For WS2 (single layer), a mean nearest-neighbour distance of 2.3881 Å is targeted, with a tolerance of 0.0010 Å. The biaxial strain in its plane is varied, and each setting is calculated with PBEsol in Quantum ESPRESSO. Runs could be carried out at -2, -1, 0, +1 and +2 % and at no other setting.

Starting at 0 %, the calculation returns 2.3994 Å. The last result was too high. The correction follows from the fact that stretching a crystal usually moves its atoms apart. The next run was made at −2 %. This gave 2.3878 Å. This value is within the tolerance. The search ends after two runs. Between the runs, the value 2.3881 Å is crossed at about −1.95 %, according to interpolation.